From a set of 11 crystals that contain strontium, a crystal with a volume per atom of 15.7 Å³ (tolerance 0.1 Å³) is sought. The calculations are carried out with PBE+U in the unnamed plane-wave code, for one candidate at a time.

The values of the mean atomic mass, known beforehand for all candidates, are given in the table below.

\begin{tabular}{lrr}
\hline
candidate & structure & mean atomic mass (u) \\
\hline
Sr2TiCrO6 & P4/mmm & 37.1 \\
SrCaZr2O6 & Cmmm & 40.6 \\
BaSrZr2O6 & R3m & 50.3 \\
BaSrZrTiO6 & F-43m & 46.0 \\
Sr2TiSnO6 & P4/mmm & 43.8 \\
Sr2ZrHfO6 & P4/mmm & 54.1 \\
SrCaTi2O6 & Cmmm & 31.9 \\
Sr2ZrSnO6 & P4/mmm & 48.1 \\
SrCeO3 & P3m1 & 55.1 \\
Sr2ZrTiO6 & I4/m & 41.0 \\
Sr2TiMoO6 & P4/mmm & 41.5 \\
\hline
\end{tabular}

In earlier results for crystals that contain strontium, those with a higher mean atomic mass have, for the most part, a larger volume per atom. The selection of candidates takes this into account.

1. For the first candidate, Sr2TiSnO6, the calculation yields 13.1 Å³.
2. With the value too low, SrCeO3 is chosen next for its higher mean atomic mass of 55.1 u. The calculation returns 15.7 Å³.

This lies within the tolerance around the target of 15.7 Å³, so this crystal is the one sought. The search required two runs.